## The formation energy across crystals that contain titanium and the search for a target value

Among 13 crystals that contain titanium, we look for a formation energy of −0.57 eV/atom, allowing a tolerance of 0.10 eV/atom. The formation energy is computed with PBEsol in GPAW 26.7.0, one candidate at a time.

The table below lists the mean nearest-neighbour distance of the candidates, as obtained in earlier calculations.

```
candidate             mean nearest-neighbour distance (Å)
BaTiAl2O6 (I-42m)                                   1.986
TiNb (Cmmm)                                         2.795
TiTa2AlCo8 (P3m1)                                   2.435
TiC3O8 (C2)                                         1.413
Ti6AgIr (Pm-3)                                      2.536
TiAl4CoNi2 (Pmmm)                                   2.500
Zr3TiO8 (I-42m)                                     1.977
ScHfTi2Si4 (Pm)                                     2.513
Ti5NiSiPbB (Pm)                                     2.422
Ti2Co (antifluorite)                                2.478
TiNbWC3 (P3m1)                                      2.172
HfTi2MoO8 (Cmmm)                                    1.981
Ti2TaNbAl8Ni4 (Fmm2)                                2.545
```

Among crystals that contain titanium, a larger mean nearest-neighbour distance has mostly gone together with a higher formation energy in earlier results, and the choice of candidates is guided by this.

For Zr3TiO8, the first candidate, the formation energy comes out as −3.42 eV/atom. The value falls short of the target, so we turn to a larger mean nearest-neighbour distance and calculate TiNb (2.795 Å), which yields 0.03 eV/atom. A straight line through the last two results puts the target at a mean nearest-neighbour distance of about 2.653 Å. Of the crystals left, Ti2TaNbAl8Ni4 comes nearest, with 2.545 Å, and gives −0.31 eV/atom. The last two results define a straight line that reaches the target at a mean nearest-neighbour distance of about 2.354 Å. The nearest candidate still available is Ti5NiSiPbB, with 2.422 Å, and its result is −0.44 eV/atom. From the last two results, a linear estimate suggests a mean nearest-neighbour distance of about 2.299 Å. We therefore calculate TiNbWC3, whose mean nearest-neighbour distance of 2.172 Å is the closest left, and obtain −0.52 eV/atom. This crystal is therefore the one that was sought, and the search ends after five runs.